Strain along [110] under uniaxial stress and the volume per atom of Al3InN4 (Pm-3m): locating a target value

The task is to find the strain along [110] under uniaxial stress at which Al3InN4 (Pm-3m) has a volume per atom of 9.74 Å³. A deviation of 0.01 Å³ is allowed. Each run is a calculation with PET-OMat-S, done in UPET. The allowed settings are -3, -2, -1 and 0 %. We cannot run a calculation at any other setting.

At 0 %, the first calculation gives 9.80 Å³. The value so far is too high. We know that stretching a crystal usually gives it more volume. So the next setting is -2 %, on the side this points to. It gives 9.68 Å³. By a linear estimate, the target is reached at about -1.0 %. We take -1 %, the nearest setting. The run gives 9.74 Å³. That is within the tolerance, and no further run is needed.

All runs so far are collected in the following table, in order.

| strain (%) | volume per atom (Å³) |
|---|---|
| 0 | 9.80 |
| -2 | 9.68 |
| -1 | 9.74 |